To find a density of 4.60 g/cm³ within 0.30 g/cm³ among 8 crystals of space group P6/mmm, candidates are calculated one at a time with PBE in Quantum ESPRESSO. Known values of mean atomic mass for the candidates are given below.

```
candidate,mean atomic mass (u)
Mg2Bi,85.9
CsW3O9,63.7
LaHg2,180.0
LaNi5,72.1
TaB2,67.5
Li3N,8.7
AlP2,29.6
ZnCo,62.2
```

Earlier results for crystals of space group P6/mmm show that those with a higher mean atomic mass mostly have a higher density, which guides the choice. The search begins with TaB2, with a density of 12.18 g/cm³. Since the result is too high, we turn to a lower mean atomic mass and take Li3N (8.7 u). It gives 1.31 g/cm³. A linear estimate from the last two results places the target at a mean atomic mass of about 26.5 u. The closest remaining candidate is AlP2, at 29.6 u, which gives 3.11 g/cm³. From the last two results, a straight line suggests a mean atomic mass of about 46.9 u. ZnCo, with 62.2 u, is nearest among the rest and gives 7.12 g/cm³. The search stopped without a match. A mean atomic mass between 29.6 u and 62.2 u would be expected from the results and the guiding rule, but no candidate left to try falls in that range. The value closest to it was 3.11 g/cm³, obtained for AlP2.